This memo describes a search among 9 crystals that contain manganese for one with a maximum instantaneous d-shell moment of 4.8 μB, within 0.1 μB. Candidates are calculated one by one with PBEsol+DMFT in w2dynamics 1.1.5 on the bands of Quantum ESPRESSO 7.5. Structural relaxation was carried out in advance with r2SCAN, not with the method used for the values reported here. The DMFT results are for the paramagnetic state at 600 K.

Values of the maximum lasting d-shell moment from earlier calculations are available for all candidates and are tabulated below.

```
candidate           max. lasting moment of a d shell (μB)
MnNi3 (Cu3Au type)                                   3.45
MnO (wurtzite)                                       4.83
MnPt3 (Cu3Au type)                                   3.96
MnCoIrGe (F-43m)                                     3.60
Mn2P (I4/mcm)                                        0.75
MnAlRe (I4mm)                                        0.25
MnO (rock salt)                                      4.85
Mn2C (I4/mcm)                                        1.03
MnAlCo2 (P4_2/mmc)                                   3.30
```

Previous results for crystals that contain manganese suggest that a larger maximum lasting d-shell moment is mostly accompanied by a larger maximum instantaneous d-shell moment. The next candidate is chosen on this basis. The first candidate is MnPt3, whose maximum instantaneous d-shell moment comes out as 4.1 μB. To raise the result, the next crystal has a larger maximum lasting d-shell moment: MnO (rock salt), at 4.85 μB. Its calculation gives 4.9 μB. This crystal matches the target of 4.8 μB within the tolerance. The search ends after two runs.